## Screening of point defects in crystals that contain lanthanum for a target maximum gap near the Fermi level

Calculations with r2SCAN+D3(BJ) in the unnamed plane-wave code are used to find, among 9 point defects in crystals that contain lanthanum, a crystal whose maximum gap near the Fermi level equals 0.968 eV to within 0.100 eV. Only one candidate is calculated at a time. Earlier calculations provide the distance to the site's neighbours of every candidate, as summarised in the table below.

```
candidate  crystal structure                      defect  mean distance to neighbours (Å)
BaLaAlS4              P2_1/m  Sn-doped, cell of 28 atoms                            2.477
Ba2LaTaO6                R-3  Ti-doped, cell of 40 atoms                            1.974
Sr2LaRuO6                R-3  Ca-doped, cell of 40 atoms                            2.253
LaGaSe2O              Pca2_1  Ge-doped, cell of 40 atoms                            2.510
LaYNb2O8                  C2  Mo-doped, cell of 24 atoms                            1.861
La3Au3Bi4              I-43d  Cd-doped, cell of 40 atoms                            3.098
La3SO3                   R-3  Sb-doped, cell of 28 atoms                            3.160
CaLa2S4                I-42d   I-doped, cell of 28 atoms                            3.254
LaAlO3                  R-3c  Sn-doped, cell of 40 atoms                            1.999
```

Earlier results for point defects in crystals that contain lanthanum show that those with a larger distance to the site's neighbours mostly have a smaller maximum gap near the Fermi level. This was used to guide the choice of candidates.

The first candidate is Sn-doped BaLaAlS4, for which a maximum gap near the Fermi level of 1.427 eV is obtained. A crystal with a larger distance to the site's neighbours is required because the result lies above the target. Ge-doped LaGaSe2O, with a distance to the site's neighbours of 2.510 Å, is calculated next and gives 0.925 eV. As this value lies within the tolerance of the target, the search among the crystals was concluded with this candidate.